We look for the biaxial strain in the (0001) plane that brings the mean nearest-neighbour distance of Si3Sn2C (P3m1) to 2.227 Å, within 0.001 Å, using r2SCAN calculations in GPAW. Only the settings 0, +1.5, +3 and +4.5 % are available for calculation.

At +3 %, the calculation returns 2.235 Å. So far the result is too high, and physics points the way: stretching a crystal usually moves its atoms apart. The search therefore tries +1.5 % and obtains 2.227 Å. The value falls inside the tolerance around the target, which ends the search after two runs.